## Target refractive index of Al4C3 (R-3m): scan over biaxial strain in the (11-20) plane

We searched for the biaxial strain in the (11-20) plane that brought the refractive index of Al4C3 (R-3m) to 2.93, within 0.01, using PBEsol calculations in VASP 6.6.1. Calculations were possible only at 0, +1.5, +3 and +4.5 %, so the search was restricted to these settings.

At +1.5 %, the first calculation gave 2.87. Because the value was too low and one run could not tell the direction, the next run was placed at 0 %. It gave 2.85. Because the last step went the wrong way, we ran the calculation at +3 % on the other side and obtained 2.90. From the last two runs, a linear estimate placed the target near +4.8 %. We used the closest available setting, +4.5 %, and obtained 2.94. This met the requirement, and no further runs were made.

All runs made so far are collected in the following table in the order they were carried out.

| strain (%) | long-wavelength refractive index |
|---|---|
| 1.5 | 2.87 |
| 0 | 2.85 |
| 3 | 2.90 |
| 4.5 | 2.94 |